My aim was a crystal with a minimum direct gap of 1.8 eV, within 0.1 eV, chosen from 14 crystals that contain sulfur. I calculated each candidate's minimum direct gap in turn with r2SCAN+rVV10 in VASP 6.6.1.

The table gives the mean atomic mass of each candidate, which I knew beforehand:

```json
[
  {"candidate": "PtSnSe2S2", "structure": "Pm", "mean atomic mass (u)": 89.3},
  {"candidate": "SO2", "structure": "Aea2", "mean atomic mass (u)": 21.4},
  {"candidate": "W2Mo2Se7S", "structure": "P3m1", "mean atomic mass (u)": 95.4},
  {"candidate": "BePbS2", "structure": "P-6m2", "mean atomic mass (u)": 70.1},
  {"candidate": "MgSn5S6", "structure": "P4mm", "mean atomic mass (u)": 67.5},
  {"candidate": "GeSnSeS", "structure": "P2_1/m", "mean atomic mass (u)": 75.6},
  {"candidate": "GaInS2", "structure": "P6_3mc", "mean atomic mass (u)": 62.2},
  {"candidate": "SiPS3", "structure": "Pc", "mean atomic mass (u)": 31.0},
  {"candidate": "CdS", "structure": "Cmcm", "mean atomic mass (u)": 72.2},
  {"candidate": "TiPtS4", "structure": "C2/m", "mean atomic mass (u)": 61.9},
  {"candidate": "WMo3Te5S3", "structure": "Cm", "mean atomic mass (u)": 100.5},
  {"candidate": "W3MoS8", "structure": "Imm2", "mean atomic mass (u)": 75.3},
  {"candidate": "BiAsTe2S", "structure": "R3m", "mean atomic mass (u)": 114.2},
  {"candidate": "CdSn5S6", "structure": "Pm", "mean atomic mass (u)": 74.9}
]
```

Among crystals that contain sulfur, earlier results suggest that a higher mean atomic mass mostly goes with a smaller minimum direct gap. That gave me a way to choose.

The first candidate is PtSnSe2S2, and its minimum direct gap comes out as 1.3 eV. The result is below the target, so I picked CdS, whose mean atomic mass is lower at 72.2 u. It gives 1.5 eV. Since the value is too low, I chose GaInS2, with a mean atomic mass of 62.2 u, which is lower. The result is 1.5 eV. Falling short of the target, I turned to a crystal with a lower mean atomic mass, TiPtS4 at 61.9 u. It gives 0.7 eV. The result for TiPtS4 moved away from the target, against the rule of thumb, so the mean atomic mass is not all that counts. I carried on with the search. Since the value is too low, I chose SiPS3, with a mean atomic mass of 31.0 u, which is lower. The result is 1.9 eV. So this is the crystal the search was meant to find.